The task is to find the biaxial strain in the (100) plane that puts the band gap of PtS (P4_2/mmc) at 0.890 eV, with a tolerance of 0.010 eV. We calculate with G0W0@PBE, using ABINIT. The crystal structures were relaxed beforehand with PBEsol, a different method from the one used here. The available settings are 0, +0.5, +1 and +1.5 %. There are no runs at any other setting.

We start at 0 %. That gives 1.131 eV.

We started at one end of the settings and landed too high. So the search continues on the only side left, with +0.5 %, giving 1.053 eV.

Draw a straight line through the last two points: it hits the target near +1.54 %. We take +1.5 %, the closest setting, and get 0.892 eV.

This lies within the tolerance of the target, and the search is done.